For GeO2 (rutile), the band gap should come to 4.29 eV, within 0.02 eV. Calculations with DD-RSH-CAM in the unnamed code determine the share of Ge replaced by Sn needed. Before these calculations, the crystal structures had been relaxed with r2SCAN. Calculations are available only at the following settings: 0, 25, 50, 75 and 100 %.

At 0 %, the result is 5.41 eV. Starting at an extreme setting gave a value above the target. The remaining candidates therefore all lie on one side, and 25 % is tried next. The result is 4.85 eV. From the last two runs, a linear estimate gives about 50 %. The closest available setting, 50 %, yields 4.55 eV.

Drawing a straight line through the last two results puts the target near 72 %. At the nearest setting, 75 %, the result is 4.32 eV. The direction was right, the step too small. A run at 100 %, further on, gives 4.28 eV. The search is complete, since the result now meets the target of 4.29 eV within the tolerance. It used five runs.